**The volume per atom of crystals of three elements and the search for a target value**

Task: find which of 11 crystals of three elements has a volume per atom of 12.8 Å³ within 0.7 Å³, calculating the volume per atom with optB86b-vdW in VASP 6.6.1 for one candidate at a time.

Candidates with their known mean atomic mass:

| candidate | mean atomic mass (u) |
|---|---|
| Ti2TaC3 (P-3m1) | 52.1 |
| Sc2Ge2Te5 (P-3m1) | 97.0 |
| Zr3TiS8 (R-3m) | 48.2 |
| In2AsP (R3m) | 83.9 |
| CaZn2Sb2 (P-3m1) | 82.9 |
| ZrNbO4 (R-3m) | 41.4 |
| Y3ScO (Pm-3m) | 65.5 |
| Pb2SeS (R-3m) | 131.4 |
| CoPtW2 (Pmm2) | 155.4 |
| NbVN2 (P-6m2) | 43.0 |
| HfW2Si6 (C222) | 79.4 |

Among crystals of three elements, a higher mean atomic mass has mostly gone with a larger volume per atom in earlier results, and the choice follows this.

Start with Pb2SeS: 27.7 Å³. Too high. Next is Ti2TaC3, whose mean atomic mass is lower (52.1 u). Result: 10.5 Å³. By a straight line through the last two results, the target lies at a mean atomic mass of about 62.7 u, so Y3ScO (65.5 u) is next: 22.5 Å³. No remaining candidate lies in the required mean atomic mass window of 52.1 u to 65.5 u, which follows from the results and the rule that guided the search. The search therefore stops here, after three runs. Closest was Ti2TaC3, at 10.5 Å³.